# A worked search: matching a target volume per atom among crystals that contain samarium

Using PBEsol in VASP 6.6.1, we calculate the volume per atom of one candidate at a time, looking among 12 crystals that contain samarium for one that gives 12.2 Å³ within 0.6 Å³.

Before starting, it helps to list what we already know: the mean atomic mass of every candidate.

| candidate | mean atomic mass (u) |
|---|---|
| LaSm (R-3m) | 144.6 |
| Sm2CuO4 (I4/mmm) | 61.2 |
| SmPTe (P4/nmm) | 103.0 |
| Sm2NiSnO6 (P4/mmm) | 57.4 |
| SmS (rock salt) | 91.2 |
| SmNiPtSi2 (I4mm) | 92.1 |
| LaSmCl6 (P-6) | 62.7 |
| SmScIr4 (F-43m) | 160.7 |
| LaSmNi2Rh2 (Imm2) | 102.1 |
| SmNiO3 (cubic perovskite) | 51.4 |
| RbSmS2 (R-3m) | 75.0 |
| SmCdPd (P-62m) | 123.1 |

Earlier results tell us something helpful about crystals that contain samarium: those with a higher mean atomic mass mostly have a larger volume per atom. We let this guide the search.

Our first calculation is for SmPTe, with a result of 23.7 Å³.

To bring the value down toward the target, we try SmNiO3, with a lower mean atomic mass of 51.4 u. The result is 10.4 Å³.

From a linear estimate through the last two points, the target lay near a mean atomic mass of 58.4 u. The nearest candidate left was Sm2NiSnO6, with 57.4 u. Its result was 12.0 Å³.

The search ends with Sm2NiSnO6, at 12.0 Å³. That meets the target, and it needed three runs.